Target: a mean nearest-neighbour distance of 2.330 Å for ZnS (wurtzite), within 0.001 Å. Setting: biaxial strain in the (0001) plane. Method: WC in SIESTA 5.4.2. Calculations are available only at -2.4, -1.6, -0.8 and 0 %.

The first run, at 0 %, gives 2.339 Å. Because stretching a crystal usually moves its atoms apart, a result that is too high points to -0.8 %. That setting gives 2.330 Å. The tolerance is met, and the search ends here.